# Selecting a crystal by maximum zone-centre phonon frequency without LO shift from crystals that contain cobalt

Which of 15 crystals that contain cobalt has a maximum zone-centre phonon frequency without LO shift of 465 cm⁻¹, within 10 cm⁻¹? The maximum zone-centre phonon frequency without LO shift is calculated with HSE06 in the unnamed code, one candidate at a time. The following table lists the mean nearest-neighbour distance for every candidate, taken from earlier calculations.

| candidate | structure | mean nearest-neighbour distance (Å) |
|---|---|---|
| CoS | NiAs type | 2.304 |
| FeCo | CsCl type | 2.485 |
| V2Co | I4/mcm | 2.394 |
| CoPtSi | half-Heusler | 2.357 |
| NbAl5Co4 | P4/mmm | 2.475 |
| MnCoAuGe | F-43m | 2.719 |
| CoSi2 | fluorite | 2.294 |
| CoW | CsCl type | 2.603 |
| Al4Co2RhRu | I4/mmm | 2.497 |
| CoAg3 | Cu3Au type | 2.866 |
| MnCoIrGe | F-43m | 2.582 |
| CoNiS2 | R-3m | 2.203 |
| CoNiO2 | R-3m | 1.833 |
| Al4Co2AgRu | I4/mmm | 2.468 |
| CoGe2 | fluorite | 2.414 |

Earlier results for crystals that contain cobalt show that those with a larger mean nearest-neighbour distance mostly have a lower maximum zone-centre phonon frequency without LO shift. This guides the choice among the candidates.

The search starts with Al4Co2AgRu, which gives 400 cm⁻¹.

Too low, so the search moves to a smaller mean nearest-neighbour distance. The choice is CoPtSi, with 2.357 Å, which gives 388 cm⁻¹.

The result for CoPtSi moved away from the target, against the rule of thumb, so the mean nearest-neighbour distance is not all that counts. To raise the result, a crystal with a smaller mean nearest-neighbour distance is taken: CoNiS2 (2.203 Å). Its result is 462 cm⁻¹.

This is the crystal that was looked for, and the search stops here.